The task is to bring the minimum direct gap of ZrHf3Se8 (single layer) to 0.84 eV, within 0.02 eV, by changing the biaxial strain in its plane. Each run is a PBE calculation in Quantum ESPRESSO 7.5. The choice is limited to 0, +0.75, +1.5 and +2.25 %. A run at a setting in between is not possible.

We begin with 0 % and obtain 0.62 eV. The first run used the setting at one end of the range, and its result was too low. Only settings on one side remain. The next run uses +0.75 % and gives 0.71 eV. A linear estimate puts the target at about +1.83 %. We choose the nearest setting, +1.5 %. The run gives 0.79 eV. We draw a straight line through the last two results. It meets the target near +1.97 %. We run at +2.25 %, the closest setting, and get 0.87 eV. The search ends without a match. The settings +1.5 % and +2.25 % are next to each other, and 0.84 eV lies between their results. Both miss the tolerance. +2.25 % comes closest, at 0.87 eV. Linear interpolation between the two gives about +1.97 %.

The table below lists all runs in the order they were made.

```
strain (%)  minimum direct gap (eV)
0                              0.62
0.75                           0.71
1.5                            0.79
2.25                           0.87
```